This section searches 12 crystals of space group P-3m1 for a volume per atom of 19.387 Å³, with a tolerance of 0.600 Å³. We compute the volume per atom of one candidate after another with r2SCAN+D3(BJ) in GPAW 26.7.0. We know the mean atomic mass of all candidates in advance, as the table below shows.

```
candidate   mean atomic mass (u)
CaMg2Bi2                  101.33
SnTeSe                    108.43
As2TeC2                    60.29
TiSb2O6F2                  38.67
BaAg2S2                    83.44
TiN2O6F2                   19.08
MoTeSe                    100.84
ZrSn3Se4S4                 74.29
CaZn2As2                   64.14
ZrHf3S8                    73.60
MoSeS                      68.99
SiH                        14.55
```

The choice of candidates draws on earlier results for crystals of space group P-3m1: within this group, a larger volume per atom mostly accompanies a higher mean atomic mass.

We begin with TiSb2O6F2, which gives 13.580 Å³. Too low a value calls for a higher mean atomic mass. With 68.99 u, MoSeS fits, and its calculation yields 19.089 Å³. The result meets the target of 19.387 Å³, so this crystal is the one sought.